Among 9 crystals of space group P-1, I look for one whose effective hole mass is 1.753 mₑ within 0.050 mₑ. Each candidate gets its own mBJ calculation in VASP. Before these calculations, I relaxed the crystal structures with r2SCAN.

The band gap of each candidate is known from earlier calculations and is listed below.

\begin{tabular}{lr}
\hline
candidate & band gap (eV) \\
\hline
ZrHfSn2O8 & 4.177 \\
La4LuSc3O12 & 4.183 \\
ZrSi2GeO8 & 4.160 \\
CaCd3C4O12 & 5.897 \\
Si2GeSnO8 & 4.198 \\
Al2SiO5 & 7.647 \\
Zn2PHS5 & 3.158 \\
TiSi2GeO8 & 3.131 \\
HfSi2GeO8 & 4.647 \\
\hline
\end{tabular}

The choice follows what earlier results show for crystals of space group P-1, namely that the effective hole mass tends to rise with the band gap.

The search begins with CaCd3C4O12. Its effective hole mass is 3.040 mₑ.

That is too high, so I take a crystal with a smaller band gap next: TiSi2GeO8, whose band gap is 3.131 eV. It gives 1.727 mₑ.

That matches the target of 1.753 mₑ within the tolerance, and I stop after two runs.